## Looking through crystals of four elements for a target elastic constant C33

The question was which of 10 crystals of four elements comes to an elastic constant C33 of 95.08 GPa, within 20.00 GPa. I calculated the elastic constant C33 one candidate at a time with PET-OMat-S in UPET.

The following table gives the mean nearest-neighbour distance of all the candidates, as found in earlier calculations.

| candidate | mean nearest-neighbour distance (Å) |
|---|---|
| NiPtRuSi6 (P3m1) | 2.39 |
| Zr2HfTiN4 (P4/mmm) | 2.26 |
| Na2Al2SiSn (P4mm) | 2.83 |
| AlIn2SbAs4 (P3m1) | 2.63 |
| Ti2SiCN2 (P3m1) | 2.03 |
| NiPd2RuGe2 (P-4m2) | 2.45 |
| In3Ni6Cu2Ag (P-6m2) | 2.54 |
| K3BaSe2I (P4/mmm) | 3.38 |
| Cd5HgSeS5 (P31m) | 2.58 |
| Mg2Pb3Se2S3 (R3m) | 2.85 |

For crystals of four elements, earlier results show the mean nearest-neighbour distance and elastic constant C33 mostly move in opposite directions: where the mean nearest-neighbour distance is larger, the elastic constant C33 is mostly lower. That guided the choice.

To begin with I took NiPd2RuGe2, which gave 269.51 GPa. Being too high, the result pointed to a crystal with a larger mean nearest-neighbour distance. That was Mg2Pb3Se2S3, at 2.85 Å, with a result of 94.57 GPa. That matches 95.08 GPa, so this crystal is the one the search was after.